**Finding the pressure at which ZnCrFeHg (P4mm) has the required lattice parameter c**

For ZnCrFeHg (P4mm), the pressure that gives a lattice parameter c of 5.92 Å, within 0.01 Å, is sought here with PBEsol in GPAW. Calculations can be carried out only at the following settings: 0, 2, 4, 6 and 8 GPa.

The search starts at 4 GPa, which gives 6.01 Å.

Because pressure usually shortens the lattice parameters, a value that is too high indicates which side to search next. The choice is 6 GPa, giving 5.96 Å.

A straight line through the last two runs reaches the target at about 7.6 GPa. The nearest available setting is 8 GPa, which gives 5.92 Å.

The search is complete, since this value is within the tolerance.